Which of the 12 crystals that contain tin has a formation energy of -1.8568 eV/atom, within 0.0900 eV/atom? We calculate the formation energy of one candidate after another with MACE-MPA-0 in MACE 0.3.16.

Each candidate has already had its mean nearest-neighbour distance calculated, and these earlier results are summarised below.

| candidate | mean nearest-neighbour distance (Å) |
|---|---|
| MoSn2 (P6_222) | 2.8810 |
| HfSi2Ge2Sn3O16 (Pmm2) | 1.8764 |
| BaSrSn2S6 (P-6m2) | 2.7469 |
| CuAgSn8 (C222) | 2.8145 |
| AgSnBi (R-3m) | 2.8949 |
| Nb3SnPb2O9 (P-3m1) | 2.2063 |
| SiSn (P-3m1) | 2.5591 |
| TiSnAs2Se2 (Imm2) | 2.6016 |
| Sn3Te2Se (P-3m1) | 3.1167 |
| MgSnO2 (P-4m2) | 2.0973 |
| HfSn (R-3m) | 3.0982 |
| Ge6Sn2TeSe7 (Pm) | 2.7119 |

Since earlier results for crystals that contain tin show that a larger mean nearest-neighbour distance mostly comes with a higher formation energy, we choose the next candidate with this in mind.

Beginning with Sn3Te2Se, we find a formation energy of -0.3478 eV/atom.

The value is too high. A smaller mean nearest-neighbour distance should help, so we take SiSn, whose mean nearest-neighbour distance is 2.5591 Å, and obtain 0.1495 eV/atom.

This goes against the rule of thumb, since SiSn lands further from the target. Other things than the mean nearest-neighbour distance matter too, and the search carries on. Since the result is above the target, we turn to a crystal with a smaller mean nearest-neighbour distance, namely HfSi2Ge2Sn3O16 (1.8764 Å). It gives -2.1936 eV/atom.

A linear estimate based on the last two results gives a mean nearest-neighbour distance of about 1.9745 Å, and MgSnO2, with 2.0973 Å, is closest among the remaining candidates. Its result is -1.8045 eV/atom.

This is the crystal we were looking for, so the search ends here after four runs.